Using PBEsol in VASP, we calculate the minimum direct gap of one candidate after another from 12 crystals that contain sodium until one comes within 0.1 eV of 1.5 eV. For each candidate we already know the mean atomic mass, as listed below.

```
candidate   structure  mean atomic mass (u)
Na3AsSe4        I-43m                    57
KNa4AuSb2        R-3m                    71
Na2YSe2F         Cmmm                    52
NaLaTi2O6       I-42m                    35
NaLaTe2          R-3m                   104
Na2CdSnTe4      I-42m                    98
NaYS2            R-3m                    44
NaLiH4N2         Fdd2                     8
NaBr             Cmcm                    51
NaO          P4_2/mnm                    19
NaLiTa2O6         R32                    49
NaH         rock salt                    12
```

Among crystals that contain sodium, a higher mean atomic mass has mostly gone together with a smaller minimum direct gap in earlier results, and this is used to choose among the candidates.

1. First, NaYS2 is calculated, giving 3.0 eV.
2. That is too high, so the next candidate is a crystal with a higher mean atomic mass: KNa4AuSb2, whose mean atomic mass is 71 u. It gives 0.9 eV.
3. Assuming a straight line through the last two results gives an estimated mean atomic mass of 63 u. Of the candidates still open, Na3AsSe4, with 57 u, is closest. It gives 0.4 eV.
4. Here the rule of thumb fails, as Na3AsSe4 is further from the target. Since mean atomic mass is not all that counts, we proceed with the search. As the result lies below the target, the next choice is NaLiTa2O6, with a lower mean atomic mass of 49 u. It gives 3.0 eV.
5. From the last two results, a straight line suggests a mean atomic mass of about 54 u. The remaining candidate closest to this is Na2YSe2F (52 u), giving 1.5 eV.

This is the crystal that was sought, so the search stops after five runs.